# ZnHgS2 (P2): finding the strain along [001] under uniaxial stress that gives the wanted minimum direct gap

Goal: a minimum direct gap of 0.616 eV for ZnHgS2 (P2), within 0.002 eV, by adjusting the strain along [001] under uniaxial stress. Calculations: PBEsol, GPAW 26.7.0. I have -2.4, -1.2, 0, +1.2 and +2.4 % to choose from when setting up runs, and nothing in between.

I began with 0 % and got 0.589 eV. The result is too low. I made a second run at +2.4 % to find the direction, and it gives 0.521 eV. The linear estimate from the last two points is about −1.0 %. I ran the closest available setting, −1.2 %, and got 0.610 eV. Still short of the target in the same direction. At −2.4 % the result is 0.616 eV. That meets the target: −2.4 %, with 0.616 eV, after four runs.